Finding the biaxial strain in the (001) plane that gives ZrHf2NbN4 (P2/m) a target density

The goal is the biaxial strain in the (001) plane that brings the density of ZrHf2NbN4 (P2/m) to 10.44 g/cm³, within 0.03 g/cm³. We calculate with PBE in VASP. For this question, the data set offers runs at -2.4, -1.2, 0, +1.2 and +2.4 % and nowhere else.

The search begins at 0 %, which gives 10.70 g/cm³. The current value is too high, and stretching a crystal usually lowers its density. The search therefore continues with +1.2 %, where it finds 10.57 g/cm³.

A linear estimate from the last two runs puts the target near +2.4 %. We run at +2.4 %, the closest setting available, and obtain 10.43 g/cm³. The target, 10.44 g/cm³, is reached within the tolerance, and the search stops.